Out of 10 crystals of three elements we seek one whose minimum direct gap is 0.7 eV to within 0.1 eV, computing the minimum direct gap for one candidate at a time with PBE in Quantum ESPRESSO. For each candidate, the table lists the formation energy obtained in earlier calculations.

```
candidate  structure  formation energy (eV/atom)
LaSbO4        Cmc2_1                     -2.2811
Ga2AsP        Pmn2_1                     -0.3703
MgGa2O4          R3m                     -2.0944
Li4SO          P-43m                     -1.3401
LiCuCl2         P3m1                     -1.1380
LuTlTe2         R-3m                     -1.0159
InAlN2        Pmn2_1                     -0.5795
CdSnO3            Cm                     -1.3589
InP3O9            Cc                     -2.0562
Cs4PbBr6        R-3c                     -1.6902
```

Among crystals of three elements, a higher formation energy has mostly gone together with a smaller minimum direct gap in earlier results. The search uses this as a guide.

InP3O9 is calculated first, and its minimum direct gap is 4.4 eV.

The result lies above the target, which points to a higher formation energy. The next candidate is Ga2AsP, with -0.3703 eV/atom, and it gives 0.8 eV.

The result matches the target of 0.7 eV within the tolerance, and this crystal is the one sought. The search ends after two runs.